## Which biaxial strain in the (10-10) plane gives Nb2AlC (P6_3/mmc) the mean nearest-neighbour distance we want

This search looks for the biaxial strain in the (10-10) plane that gives Nb2AlC (P6_3/mmc) a mean nearest-neighbour distance of 2.2937 Å, within 0.0030 Å. All runs use r2SCAN in the unnamed code. Runs can only be done at the following settings: -4.5, -3, -1.5 and 0 %.

Our first run is at 0 %, with a result of 2.3550 Å. The value so far is too high. Since stretching a crystal usually moves its atoms apart, the next setting to try is −3 %, and it gives 2.3146 Å. The last two runs, joined by a straight line, point to about −4.6 %. So we take −4.5 %, the closest available setting, which gives 2.2948 Å. This is close enough to the target of 2.2937 Å, which ends the search after three runs.